Target for GaN (wurtzite): a minimum direct gap of 1.951 eV, within 0.009 eV. I change the biaxial strain in the (0001) plane and calculate each setting with PBEsol in VASP 6.6.1. For this, I am restricted to runs at -1.5, -0.75, 0, +0.75 and +1.5 %.

Starting at 0 %, I get 1.901 eV. Too low. With a single point I cannot tell the direction, so I tried +0.75 % as well and got 1.840 eV. Drawing a straight line through the last two points puts the target near -0.61 %. At -0.75 %, the nearest available, the result is 1.932 eV. The last step went the right way but not far enough, so I went further, to -1.5 %. It gives 1.954 eV. That matches 1.951 eV within tolerance. Done. Between the runs, an interpolation puts exactly 1.951 eV at about -1.398 %.